## Thickness of a film with (110) faces as a control on the band gap of Li2BrCl (P4/mmm)

This search targets a band gap of 5.603 eV, within 0.010 eV, for Li2BrCl (P4/mmm). The variable is the thickness of a film with (110) faces, and PBEsol calculations in GPAW 26.7.0 supply each value. All calculations start from structures that PBE had already relaxed. Only the settings 5.3, 10.7, 16 and 21.4 Å enter the calculations, so the answer must come from among them.

The first run, at 10.7 Å, gives 5.377 eV.

The first value is too low, but the way up is not yet clear. A run at 5.3 Å gives 5.601 eV.

The value now falls within the tolerance, which ends the search after two runs.